**Finding the share of Li replaced by Cu that sets the lattice parameter c of LiNbO3 (R3c)**

Which share of Li replaced by Cu gives LiNbO3 (R3c) a lattice parameter c of 13.8908 Å, within 0.0030 Å? Runs with r2SCAN+D3(BJ) in the unnamed plane-wave code are used to find it. Runs are available only at 0, 7.14, 12.5 and 25 %.

At 12.5 %, the first run gives 13.8668 Å. The value falls short of the target. With only one run the direction is unclear. At 7.14 %, the second run gives 13.8511 Å. The last two runs, joined by a straight line, point to about 20.7 %. The next run is at 25 %, the nearest setting. It gives 13.8917 Å. No further runs are needed. The tolerance is met.